Screening crystals that contain cadmium for a given Debye temperature

Which of 11 crystals that contain cadmium has a Debye temperature of 223 K, within 3 K? We calculate the Debye temperature one candidate at a time with PET-OMat-S+D3(BJ) in UPET 0.3.1.

Earlier calculations already provide the mean nearest-neighbour distance for every candidate, listed here.

```
candidate,structure,mean nearest-neighbour distance (Å)
Cd6SeS5,P-62m,2.71
Cd4SnS6,Cc,2.48
Cd2TeS,P-4m2,2.63
Zn3CdTe2SeS,P3m1,2.51
ZnCd5SeS5,Cm,2.48
CdPbAs2,I-42d,2.67
ZnCd8Hg3Se10S2,P1,2.58
Cd2GeSnP4,P1,2.40
Cd4TeS3,P-4m2,2.58
CdHg5S6,P31m,2.55
MgCd6Hg5Te6S6,P31m,2.63
```

The choice is guided by earlier results for crystals that contain cadmium: where the mean nearest-neighbour distance is larger, the Debye temperature is mostly lower.

The calculation for Cd4TeS3, the first candidate, yields a Debye temperature of 183 K. To raise the value, the next candidate has a smaller mean nearest-neighbour distance. This is Cd4SnS6 at 2.48 Å, giving 224 K. That meets the target of 223 K within the tolerance. The search ends here, after two runs.